The biaxial strain in the (0001) plane at which MoTeSe (R3m) reaches a given density

The runs below search for the biaxial strain in the (0001) plane that gives MoTeSe (R3m) a density of 7.52 g/cm³, allowing 0.02 g/cm³ either way. They were done with LDA in CP2K. Within this data set, results can only be looked up at -1, 0, +1 and +2 %.

At -1 %, the first calculation gives 7.66 g/cm³.

The value so far is too high. Since stretching a crystal usually lowers its density, the next run uses 0 %, which gives 7.57 g/cm³.

The last two runs define a straight line that meets the target at about +0.6 %. The nearest setting available is +1 %, where the calculation gives 7.48 g/cm³.

No setting meets the tolerance. The target of 7.52 g/cm³ lies between the results for 0 % and +1 %, which are neighbouring settings, but neither result is close enough. The closest is +1 %, with 7.48 g/cm³. A straight line between the two results reaches 7.52 g/cm³ at about +0.6 %.